Finding the biaxial strain in the (001) plane that gives NbVO5 (Cm) a chosen density

For NbVO5 (Cm), the density should reach 3.982 g/cm³, within 0.008 g/cm³. The biaxial strain in the (001) plane needed is found with PBEsol in the unnamed plane-wave code. Calculations are available only at -1.5, 0, +1.5 and +3 %.

The search starts at +1.5 %, which gives 4.027 g/cm³. So far the result is too high, and stretching a crystal usually lowers its density. The search therefore continues with +3 %, giving 3.986 g/cm³. This meets the target of 3.982 g/cm³ within the tolerance after two runs.